For YCd (CsCl type), the share of Cd replaced by Hg is sought at which the linear thermal expansion coefficient at 300 K equals 13.38 ×10⁻⁶/K to within 0.02 ×10⁻⁶/K. The calculations employ PBEsol and were run in VASP 6.6.1. Runs are possible at 0, 25, 50, 75 and 100 % and at no other settings.

The initial run was made at 100 % and produced 13.46 ×10⁻⁶/K. The first run used the setting at one end of the range, and its value came out too high. That leaves only the settings on one side, so 75 % is tried next. It gives 13.38 ×10⁻⁶/K. This value agrees with the target of 13.38 ×10⁻⁶/K within the tolerance, and the search ends here.